**Na6AsPSe4S4 (P1) and its minimum direct gap: a scan of biaxial strain in the (001) plane**

Runs with GLLB-SC in GPAW 26.7.0 are used to determine the biaxial strain in the (001) plane at which Na6AsPSe4S4 (P1) has a minimum direct gap of 2.19 eV, within 0.01 eV. These calculations start from structures that had already been relaxed with PBEsol. Runs can be carried out at -1, -0.5, 0, +0.5 and +1 %, and nowhere in between.

At 0 %, the first calculation gives 2.16 eV.

Too low, but with only one point the direction is unclear. A second run at +0.5 % gives 2.19 eV.

This lies within the tolerance, so the search ends here.